This experiment determines, with PBE in VASP 6.6.1, the biaxial strain in the (010) plane at which TiTaSi2 (Immm) has a density of states near the Fermi level within 0.005 states/eV per atom of 0.581 states/eV per atom. Only the settings 0, +1, +2 and +3 % are available for the calculations.

At 0 % the first result is 0.479 states/eV per atom. Since the result at the extreme setting was already too low, the search continues on the one remaining side with +1 %, which gives 0.505 states/eV per atom. The step went in the right direction but not far enough, so the next run is at +3 %, further on. It gives 0.578 states/eV per atom. That lies within the tolerance, and no further runs are needed.